For LiAg3S2 (Ibam), the volume per atom depends on the strain along [100] under uniaxial stress. The search seeks a volume per atom of 20.700 Å³, within 0.007 Å³. The calculations use Quantum ESPRESSO with PBEsol. Calculations are available only at -1.5, -0.75, 0, +0.75 and +1.5 %.

At 0 %, the first result is 20.714 Å³.

The result so far was too high. Since stretching a crystal usually gives it more volume, the next run used −0.75 %. It gave 20.677 Å³.

The search found no setting within the tolerance. The target of 20.700 Å³ falls between the results for −0.75 % and 0 %. No setting lies between these two. The best result is that for 0 %, 20.714 Å³. A linear estimate puts the target at about −0.28 %.